Screening films with (11-20) faces for a chosen value of ionisation energy

Among 12 films with (11-20) faces, we look for one whose ionisation energy is 5.0 eV, allowing 0.1 eV. Each candidate's ionisation energy is calculated in turn using rSCAN in VASP. The geometries were taken from an earlier relaxation with PBEsol, a method different from the one used here. Each candidate has already had its band gap calculated, and these earlier results are summarised below.

```
candidate            crystal structure                    film  band gap (eV)
Mg4TeS3(11-20)                    P3m1                  10.4 Å            2.9
Al2PN(11-20)                      P3m1                   3.5 Å            3.0
AlGaSbAs(11-20)                    R3m                   8.4 Å            1.1
Al2AsP(11-20)                      R3m                   7.9 Å            1.5
ScAlN2(11-20)                     R-3m                   9.1 Å            1.3
Al2Ga5In3N10(11-20)                  –  8 Å, Al at the surface            1.4
AlGaSbP(11-20)                     R3m                   8.2 Å            1.1
AlInP2(11-20)                      R3m                   8.0 Å            1.7
Ga3In2P5(11-20)                    R3m                   5.9 Å            0.7
In2CS(11-20)                      P3m1                   5.7 Å            0.4
SiPbC2(11-20)                      R3m                  10.2 Å            0.5
Sc2Ga5In3N10(11-20)                  –  8 Å, Sc at the surface            1.7
```

For films with (11-20) faces, earlier results indicate that the band gap and the ionisation energy mostly rise together, with a larger band gap going with a higher ionisation energy. We let this guide the search.

Beginning with Al2PN(11-20), we find an ionisation energy of 6.0 eV.

That is too high, so the next candidate should have a smaller band gap: AlInP2(11-20), with 1.7 eV, which gives 5.8 eV.

The value is too high. A smaller band gap should help, so we take Ga3In2P5(11-20), whose band gap is 0.7 eV, and obtain 5.6 eV.

The result is too high, so we pick In2CS(11-20), which has a smaller band gap of 0.4 eV. Its calculation gives 4.9 eV.

This crystal satisfies the target of 5.0 eV, which ends the search.